**Dependence of the density of Co2CuGe2 (Pmma) on biaxial strain in the (100) plane**

The question is which biaxial strain in the (100) plane gives Co2CuGe2 (Pmma) a density of 8.44 g/cm³, allowing 0.02 g/cm³. It is settled by PBE calculations in the unnamed plane-wave code. Calculations are available only at the following settings: -1.6, -0.8, 0, +0.8 and +1.6 %.

A first calculation at 0 % returns 8.37 g/cm³.

At this point the value is too low. From physics, stretching a crystal usually lowers its density, so -0.8 % comes next, with a result of 8.45 g/cm³.

That result meets the target of 8.44 g/cm³ within the tolerance, so no further runs are needed.